**Screening crystals that contain cadmium for a target minimum direct gap**

Which of 10 crystals that contain cadmium has a minimum direct gap of 2.46 eV, to within 0.08 eV? I answer it with mBJ in VASP, one candidate after another. I relaxed the crystal structures beforehand with PBE, a different method from the one behind these values. The table below lists the mean atomic mass of each candidate, which is already known.

```
candidate	structure	mean atomic mass (u)
Be4CdSe5	I-4m2	54
Be2Cd3S5	R3m	52
LiCdAsO4	I-4	37
Zn4CdSe5	I-4m2	77
Cd2HgSeS2	P3m1	95
Zn2Cd2TeSe3	Fmm2	90
MgCd3Te4	P3m1	109
HgCdSe2	P3m1	118
Cd3SiO5	P4/nmm	49
MgZn2CdO4	Pm	41
```

The choice follows a trend from earlier results for crystals that contain cadmium: a higher mean atomic mass mostly comes with a smaller minimum direct gap.

My first calculation is for LiCdAsO4 and gives 5.50 eV.

Since the result lies above the target, I pick MgCd3Te4, whose mean atomic mass is higher at 109 u. It gives 1.90 eV.

Going by a straight line through the last two results, the target lies near a mean atomic mass of 98 u. The closest remaining candidate is Cd2HgSeS2, at 95 u, which gives 1.33 eV.

The value for Cd2HgSeS2 moves away from the target, which shows that the mean atomic mass is not the whole story. Since the result lies below the target, I pick Zn4CdSe5, whose mean atomic mass is lower at 77 u. It gives 2.40 eV.

This lies within the tolerance, so the search ends with this crystal after four runs.